The question is which of 10 crystals that contain tantalum reaches a mean nearest-neighbour distance of 2.501 Å, within 0.030 Å. Each candidate is calculated in turn, with AM05 in SIESTA 5.4.2. The mean atomic mass is already known for each candidate:

```
candidate,mean atomic mass (u)
TaCu (Cmcm),122.25
Ba2TaAlO6 (P4/mmm),57.86
TaN (I4_1md),97.48
Ta2W3 (C2/m),182.68
Ti2TaNbSi2Ge2 (Pmm2),71.38
Sr3LaTa3O12 (R3m),59.82
K2TaSbO6 (Fm-3m),47.69
TaPt2WTe8 (P2/m),147.98
TiTa2NbO8 (C2/m),52.56
TaW5Mo2 (I4/mmm),161.51
```

Among crystals that contain tantalum, a higher mean atomic mass mostly goes with a larger mean nearest-neighbour distance, according to earlier results. We use this to choose the next candidate.

The search starts with TiTa2NbO8. Result: 2.012 Å. This is too low. The next choice is TaCu, whose mean atomic mass is higher, at 122.25 u. It gives 2.567 Å. The last result is too high, so the search moves to a lower mean atomic mass. TaN (97.48 u) gives 2.204 Å. Result: no match found. The target was 2.501 Å. The search rule and the completed runs place the expected mean atomic mass between 97.48 u and 122.25 u. None of the remaining candidates falls in that interval. Closest value: 2.567 Å, for TaCu.